Calculations with revPBE in the unnamed plane-wave code were run on one candidate at a time to find which of 11 crystals with the zinc-blende structure had a lattice parameter a of 4.843 Å, within 0.040 Å.

Each candidate is listed below with its mean atomic mass, which was known before the search.

| candidate | mean atomic mass (u) |
|---|---|
| CdS | 72 |
| ZnS | 49 |
| HgSe | 140 |
| AlAs | 51 |
| InP | 73 |
| HgS | 116 |
| ZnSe | 72 |
| GaP | 50 |
| BAs | 43 |
| SnS | 75 |
| HgTe | 164 |

The choice was guided by earlier results for crystals with the zinc-blende structure: in most of them, a higher mean atomic mass came with a larger lattice parameter a.

The first candidate was HgSe, with a lattice parameter a of 6.327 Å.

The result was above the target, so the next candidate had a lower mean atomic mass. This was BAs (43 u), which gave 4.833 Å.

This crystal was accepted as the one sought, which ended the search.